**The pressure that gives ZrTiNb4N6 (C2) a chosen lattice parameter c**

For ZrTiNb4N6 (C2), the lattice parameter c depends on pressure. The aim is a value of 5.3442 Å, within 0.0020 Å. The calculations are done with PBEsol in VASP 6.6.1. The settings at which a calculation may be performed are restricted to 0, 3, 6 and 9 GPa.

The search begins at 9 GPa. There the value is 5.2968 Å. So far the result was too low. It is known that pressure usually shortens the lattice parameters. That pointed to 6 GPa as the next setting. The run gave 5.3117 Å.

A linear estimate puts the target near -0.5 GPa. The nearest setting available is 0 GPa. There the result is 5.3429 Å. This result is within the tolerance. In total the search used three runs.

The next table gathers the runs. Each row is one run, in the order it was made.

| pressure (GPa) | c (Å) |
|---|---|
| 9 | 5.2968 |
| 6 | 5.3117 |
| 0 | 5.3429 |